Goal: a formation energy of -0.50 eV/atom, within 0.07 eV/atom. Candidates: 14 crystals of space group R3m. Method: MACE-MPA-0+D3(BJ) in MACE 0.3.16, one candidate per run. The table below gives the volume per atom for each candidate. The values come from earlier calculations.

| candidate | volume per atom (Å³) |
|---|---|
| Al3In2As3P2 | 23.70 |
| SiGeSn2O8 | 24.00 |
| Ga5SbAs4 | 23.92 |
| AlGa2In2Sb5 | 31.06 |
| Al2SbP | 23.95 |
| GePbP2 | 26.10 |
| MgZn3CdS5 | 21.13 |
| Sc2TeSe2 | 24.32 |
| AgBiAsI | 27.77 |
| In2AsP | 27.23 |
| Sb2Te2Se | 29.50 |
| GeSnP2 | 25.10 |
| YSc2Al2N5 | 10.64 |
| BiSbS3 | 24.77 |

The rule for crystals of space group R3m is simple. A larger volume per atom mostly comes with a higher formation energy. So volume per atom guides the search. First candidate: Ga5SbAs4. Result: -0.26 eV/atom. This is too high, so we need a smaller volume per atom. Al3In2As3P2 has 23.70 Å³. Its result is -0.32 eV/atom. The value is too high. A smaller volume per atom should help, so we try MgZn3CdS5 (21.13 Å³). It gives -0.94 eV/atom. Answer: none. After three runs, the wanted volume per atom should fall between 21.13 Å³ and 23.70 Å³. None of the remaining candidates has a volume per atom in that interval. The nearest result was Al3In2As3P2's, at -0.32 eV/atom.